Objective: find the pressure at which the lattice parameter c of Cu3SeO2 (P-6m2) reaches 15.5759 Å, within 0.0090 Å. Method: PBEsol calculations in SIESTA 5.4.2. Calculations can be carried out for 0, 2.5, 5 and 7.5 GPa only, and at no other setting.

Run 1 at 0 GPa: 15.7041 Å.

Value so far: too high. Known behaviour: pressure usually shortens the lattice parameters. Next setting: 2.5 GPa, result 15.6519 Å.

The last two runs, joined by a straight line, give an estimate of about 6.1 GPa. The next run is at 5 GPa, the nearest setting available, and gives 15.5771 Å.

The target of 15.5759 Å is met within tolerance, and the search stops here.